**Matching a given Young's modulus among crystals that contain silicon**

The Young's modulus of 12 crystals that contain silicon is calculated one candidate at a time, with PBE in the unnamed plane-wave code, until one comes within 8 GPa of 133 GPa.

For each candidate, the volume per atom has been determined in earlier calculations:

| candidate | structure | volume per atom (Å³) |
|---|---|---|
| SnSiO4 | Cmmm | 10.2 |
| ZnHgSiSe4 | I-4 | 26.9 |
| AlCuSiSe4 | I-4 | 23.3 |
| Zn4Si3GeN8 | P1 | 11.4 |
| Si2PbN4 | I-42d | 12.1 |
| MnAlNiSi | F-43m | 11.4 |
| SiGe | P-6m2 | 22.0 |
| HfSi4PbN8 | P1 | 11.5 |
| Zr2HfTiSi4O16 | C2 | 9.8 |
| ZrVSi2 | Pmmm | 15.6 |
| Si4GeSn3 | Fmm2 | 26.2 |
| SnSiO4 | I-4 | 18.5 |

Earlier results for crystals that contain silicon show that a larger volume per atom mostly goes with a lower Young's modulus. This tendency guided the choice of candidates. The search begins with SnSiO4 (Cmmm), which gives 310 GPa. The result lies above the target, so AlCuSiSe4, whose volume per atom is larger at 23.3 Å³, is calculated next. It yields 65 GPa. A linear estimate from the last two results places the target near a volume per atom of 19.7 Å³. The closest remaining candidate is SnSiO4 (I-4) (18.5 Å³), which gives 35 GPa. The calculation for SnSiO4 (I-4) moved the result away from the target, in contradiction to the rule of thumb. The volume per atom alone does not decide the outcome, and further candidates are calculated. To raise the result, a candidate with a smaller volume per atom is selected: Zn4Si3GeN8 (11.4 Å³), giving 215 GPa. A linear estimate based on the two most recent results suggests a volume per atom near 14.6 Å³. Calculated next is ZrVSi2, the nearest remaining at 15.6 Å³, giving 138 GPa. As the result lies within the tolerance, the search ended with this crystal.